Matching a target band gap within crystals that contain zinc

Which of 12 crystals that contain zinc reaches a band gap of 2.283 eV, within 0.080 eV? HSE06 calculations in VASP test one candidate at a time. All crystal structures had been relaxed with another method, r2SCAN, before these runs. The mean atomic mass of each candidate is already known:

```
candidate  structure  mean atomic mass (u)
ZnSe        P4_2/mnm                  72.2
Zn2CdSeS2       P3m1                  64.4
MgZn2Se2S       Imm2                  57.5
Zn4Se3S        P-43m                  66.3
MgZn5Te6        Pmm2                  93.1
Ba2ZnWSe6      Fm-3m                  99.8
Zn2AlAgS4      I-42m                  49.2
Sc4ZnAs4S        R3m                  57.7
ZnGeAs2        I-42d                  72.0
Zn5CdTe6        P31m                 100.4
MgZnCdO3      P2_1/m                  41.7
MgZn3S4         P3m1                  43.6
```

Earlier results for crystals that contain zinc show that a higher mean atomic mass mostly goes with a smaller band gap, which guides the choice.

First up is Ba2ZnWSe6, at 0.000 eV. The result is too low. Next comes MgZn3S4, whose mean atomic mass is lower (43.6 u). It gives 3.520 eV. A straight line through the last two results puts the target at a mean atomic mass of about 63.3 u. Of those left, Zn2CdSeS2 comes nearest (64.4 u) and gives 2.302 eV. This crystal fits the target, so the search stops here.